## A crystal with the wanted band gap among films with (11-20) faces that contain nitrogen

Using rev-vdW-DF2 in CP2K, we calculate the band gap of 11 films with (11-20) faces that contain nitrogen one by one until one reaches 1.0 eV within 0.1 eV. Earlier calculations give the following mean nearest-neighbour distance for the candidates:

```
candidate           crystal structure                    film  mean nearest-neighbour distance (Å)
Al5B5As2N8(11-20)                   –  7 Å, As at the surface                                1.667
AlGaAsN(11-20)                   P3m1                   3.6 Å                                1.975
HfN(11-20)                   wurtzite                   6.9 Å                                2.043
InBSbN(11-20)                    P3m1                   3.6 Å                                1.796
Al5B5Sb2N8(11-20)                   –  7 Å, Sb at the surface                                1.689
AlBN2(11-20)                        –   7 Å, N at the surface                                1.599
Al5B5P2N8(11-20)                    –   7 Å, P at the surface                                1.654
MoN(11-20)                    WC type                  10.0 Å                                2.143
ScInN2(11-20)                       –   8 Å, N at the surface                                2.187
Sc5In5As4N6(11-20)                  –  8 Å, As at the surface                                2.286
Sc5In5Sb4N6(11-20)                  –  8 Å, Sb at the surface                                2.356
```

Earlier results for films with (11-20) faces that contain nitrogen show that those with a larger mean nearest-neighbour distance mostly have a smaller band gap. This guides the choice. The first calculation, for MoN(11-20), gives 0.0 eV. Too low. We move to a smaller mean nearest-neighbour distance and take InBSbN(11-20) (1.796 Å), which gives 0.5 eV. Since the value is too low, we pick Al5B5P2N8(11-20), whose mean nearest-neighbour distance is smaller at 1.654 Å. The result is 1.7 eV. A linear estimate from the last two results places the target near a mean nearest-neighbour distance of 1.737 Å. The closest remaining candidate is Al5B5Sb2N8(11-20), at 1.689 Å, which gives 1.0 eV. This is the crystal that was looked for, and the search ends.